Finding the right strain along [001] under uniaxial stress for a chosen uniaxial stress in Nb2Co2SiGe (P-4m2)

Calculations with PBEsol, run in VASP, are used here to find the strain along [001] under uniaxial stress that brings the uniaxial stress of Nb2Co2SiGe (P-4m2) to −3.415 GPa within 0.700 GPa. Not every setting is open to calculation. Runs can be carried out at -2.4, -1.2, +1.2 and +2.4 % only.

Starting at +1.2 %, the calculation gives 3.227 GPa. The result so far is too high, and physics points the way: more stretching needs more tensile stress. Moving accordingly to −2.4 % gives −7.298 GPa.

Going by a straight line through the last two runs, the target should be near −1.1 %. The nearest setting, −1.2 %, produces −3.533 GPa. With that, the target of −3.415 GPa is met within the tolerance after three runs.

Laid out in order, the runs described above look like this.

| strain (%) | uniaxial stress (GPa) |
|---|---|
| 1.2 | 3.227 |
| −2.4 | −7.298 |
| −1.2 | −3.533 |